One of 9 crystals of space group Pmn2_1 is wanted whose density of states near the Fermi level is 0.27 states/eV per atom within 0.01 states/eV per atom. The density of states near the Fermi level comes from LDA runs in VASP, one crystal per run. All crystal structures had been relaxed with PBE before these calculations.

The table gives the known mean atomic mass of every candidate.

| candidate | mean atomic mass (u) |
|---|---|
| CoCuSiGe | 55.80 |
| NiPdGe2 | 77.59 |
| PdPtSi2 | 89.42 |
| TiPtSi2 | 74.78 |
| SiGe2Pb | 95.14 |
| Ni2SiGe | 54.53 |
| Co2CS | 40.48 |
| Pd2SiGe | 78.39 |
| TiMoSi2 | 50.00 |

Among crystals of space group Pmn2_1, a higher mean atomic mass has mostly gone with a lower density of states near the Fermi level in earlier results, and the search uses this.

1. The calculation for TiPtSi2, the first candidate, yields 0.38 states/eV per atom.
2. Too high, so next comes a crystal with a higher mean atomic mass: Pd2SiGe, at 78.39 u. It gives 0.27 states/eV per atom.

This is the crystal that was looked for. Total: two runs.